Finding the strain along [1-100] under uniaxial stress for a target density in VWCN (P3m1)

The workflow varies the strain along [1-100] under uniaxial stress for VWCN (P3m1). It stops when the calculated density is within 0.01 g/cm³ of 11.34 g/cm³. All runs use PBEsol in VASP 6.6.1. Calculations are restricted to the settings -1.6, -0.8, 0, +0.8 and +1.6 %.

The search starts at 0 %. The result is 11.38 g/cm³.

The current value is too high. It is known that stretching a crystal usually lowers its density. The search therefore moves to +0.8 %, which gives 11.34 g/cm³. This value lies within the tolerance. The search is complete after two runs.